Finding the biaxial strain in the (001) plane that gives AlNi (CsCl type) a target in-plane stress

Using MACE at the MACE-MPA-0 level, we searched for the biaxial strain in the (001) plane giving AlNi (CsCl type) an in-plane stress of -2.14 GPa, within 0.20 GPa. Only -1.5, -0.75, +0.75 and +1.5 % can be used as settings for the runs.

A first calculation at -0.75 % yields -1.10 GPa. The current value is too high. As more stretching needs more tensile stress, -1.5 % is the sensible next step, and it gives -2.01 GPa. Close enough to -2.14 GPa, so the search is complete.